Task: find which of 12 sheets that contain phosphorus had an ionisation energy of 5.777 eV, within 0.030 eV. The ionisation energy was calculated with rev-vdW-DF2 in VASP, one candidate at a time.

Values of band gap from earlier calculations, one per candidate:

| candidate | form | band gap (eV) |
|---|---|---|
| MgSnP2S6 | single layer | 1.92 |
| AgBiP2Se6 | 2 layers | 1.26 |
| CdPSe3 | single layer | 1.30 |
| Ti2Tl2AsPSe10 | 2 layers | 0.81 |
| CrAgP2Se6 | single layer | 0.93 |
| GePbPBr | 2 layers | 0.60 |
| PtSnP2Se6 | 2 layers | 0.80 |
| SnPHO3 | 2 layers | 3.66 |
| ZnPS3 | 2 layers | 2.03 |
| SnPS3 | 2 layers | 1.60 |
| SiP | single layer | 1.91 |
| CrPS4 | single layer | 0.67 |

The next candidate was chosen using earlier results for sheets that contain phosphorus, in which a larger band gap mostly came with a higher ionisation energy.

The first crystal calculated was CrAgP2Se6, with a result of 5.596 eV. Below target, so the search went to SnPS3, whose band gap of 1.60 eV is larger. Result: 5.907 eV. From a straight line through the last two points, the target lay at a band gap of about 1.32 eV. CdPSe3, at 1.30 eV, was the closest match left, and it gave 5.792 eV. The value fell within the tolerance, so the search ended with this crystal.